Finding the strain along [100] under uniaxial stress that gives GeO2 (rutile) a target volume per atom

This workflow looks for the strain along [100] under uniaxial stress that brings the volume per atom of GeO2 (rutile) to 9.692 Å³, with a tolerance of 0.008 Å³. The calculations use MACE-MPA-0 in MACE. Only the settings -2, -1, 0, +1 and +2 % can be computed.

A first run is made at 0 %. It gives 9.728 Å³.

The next setting follows from the fact that stretching a crystal usually gives it more volume. Since the value so far is too high, the run is made at -1 %, and the result is 9.688 Å³. The search is complete after two runs, because this value is within the tolerance.